## Screening films with (10-10) faces that contain nickel for a target work function

Which of 9 films with (10-10) faces that contain nickel has a work function of 4.212 eV, within 0.050 eV? To find out, we calculate the work function for one candidate after another with r2SCAN in VASP. The table below collects the mean nearest-neighbour distance for every candidate, taken from earlier calculations.

```
candidate,crystal structure,film,mean nearest-neighbour distance (Å)
NiSe(10-10),NiAs type,15.8 Å,2.458
NiAs(10-10),NiAs type,9.4 Å,2.367
NiS(10-10),NiAs type,11.8 Å,2.326
TiGaNi(10-10),P-62m,11.6 Å,2.459
NiRuSi(10-10),P-62m,17.3 Å,2.398
NiCuSb2(10-10),P-3m1,14.0 Å,2.541
ZrAlNi(10-10),P-62m,11.8 Å,2.537
HfNi2Sb(10-10),P6_3/mmc,7.2 Å,2.425
HfAlNi(10-10),P-62m,11.8 Å,2.517
```

The choice is guided by a pattern seen in earlier results for films with (10-10) faces that contain nickel: a larger mean nearest-neighbour distance mostly comes with a smaller work function.

The first candidate is ZrAlNi(10-10), and its work function comes out as 3.691 eV.

Below target. The next choice is TiGaNi(10-10), with a smaller mean nearest-neighbour distance of 2.459 Å. Its result is 4.246 eV.

That matches the target of 4.212 eV closely enough, and this crystal is the one the search was after.